For AlB3N4 (Pmm2), the pressure giving a volume per atom of 9.578 Å³ within 0.050 Å³ is sought by calculation (PET-OMAD-S+D3(BJ), UPET). Available settings for the runs: 0, 1, 2, 3 and 4 GPa. No other values can be run.

Initial setting 0 GPa. Result: 10.260 Å³. Value too high at this point. Because pressure lowers the volume per atom, the correction points toward 2 GPa. Run at 2 GPa: 9.592 Å³. The target was 9.578 Å³, and this result is within tolerance. Done.